Finding one of the crystals of space group P2/c with the wanted formation energy

Using r2SCAN in VASP 6.6.1, we searched among 10 crystals of space group P2/c for one whose formation energy is -1.95 eV/atom, allowing a deviation of 0.09 eV/atom, and calculated the candidates one by one. Earlier calculations have already given the volume per atom for every candidate, and these values are collected in the following table.

```
candidate  volume per atom (Å³)
Sc3AlN4                   10.71
LiAuTe4                   29.90
TaInO4                    12.16
NbInO4                    12.13
VGaO4                      9.67
TiMoGe4                   15.51
GaInAg2O4                 13.35
InAgW2O8                  12.64
ZnTeO4                    11.16
VInO4                     11.03
```

Within crystals of space group P2/c, earlier results show the volume per atom and the formation energy rising together for the most part, with a larger volume per atom mostly meaning a higher formation energy, and this informed the order of the search. We began with TiMoGe4 and obtained a formation energy of -0.20 eV/atom. With the value above the target, we moved to Sc3AlN4, whose volume per atom of 10.71 Å³ is smaller, and found -1.94 eV/atom. With this result the sought crystal had been found, and no further candidates were examined.